We want to find, among 9 crystals of space group P2/m that contain copper, a crystal with a density of states near the Fermi level of 1.1 states/eV per atom, allowing 0.1 states/eV per atom either way. The density of states near the Fermi level is calculated for one candidate after another with PBEsol in the unnamed plane-wave code. Before we start, it helps to look at the volume per atom of each candidate, which is known from earlier calculations.

| candidate | volume per atom (Å³) |
|---|---|
| Ni2CuAgSn4 | 18.41 |
| Co2Cu | 10.72 |
| SrCu2N2 | 13.59 |
| ZnCu7 | 11.55 |
| Co3Ni4Cu | 10.51 |
| Ni2CuPdSn4 | 17.87 |
| CoCu | 10.86 |
| Al5Cu | 15.24 |
| Ni2CuAuSn4 | 18.40 |

A useful pattern from earlier results: among crystals of space group P2/m that contain copper, a larger volume per atom mostly comes with a lower density of states near the Fermi level. We will use this as a guide.

First up is Ni2CuAuSn4, for which we obtain 0.4 states/eV per atom. To bring the value up toward the target, we try CoCu, with a smaller volume per atom of 10.86 Å³. The result is 0.9 states/eV per atom. Too low. The next candidate should have a smaller volume per atom, so we take Co3Ni4Cu, at 10.51 Å³, and get 1.1 states/eV per atom. We are now close enough to the target of 1.1 states/eV per atom, and this crystal is the one we wanted.